This section searches 10 crystals that contain gallium for a Young's modulus of 43.61 GPa, within 5.00 GPa. Each candidate is calculated in turn with SevenNet-0 in SevenNet. Previous calculations provide the mean nearest-neighbour distance of all candidates. The table below lists them.

```
candidate  structure  mean nearest-neighbour distance (Å)
AlGaS3          C2/m                               2.3205
GaIn6As7         R3m                               2.6362
Ga2AsP           R3m                               2.4036
AlGaO3            R3                               1.8955
TaGaO4        Cmc2_1                               1.9045
AlGaTlSb3       Imm2                               2.7380
V3Ga3N8          P-6                               1.8146
LaGaIn         P-6m2                               2.9475
Sc2GaInO6        R32                               2.0599
ScHfGa4         Pmmm                               2.6462
```

Within crystals that contain gallium, the Young's modulus is mostly lower where the mean nearest-neighbour distance is larger. This rule from earlier results directs the search.

1. The first run is for AlGaS3. It gives 83.08 GPa.
2. The target is lower than this. A larger mean nearest-neighbour distance is needed. GaIn6As7, with 2.6362 Å, yields 46.65 GPa.

The result matches the target of 43.61 GPa within the tolerance. The search ends with this crystal.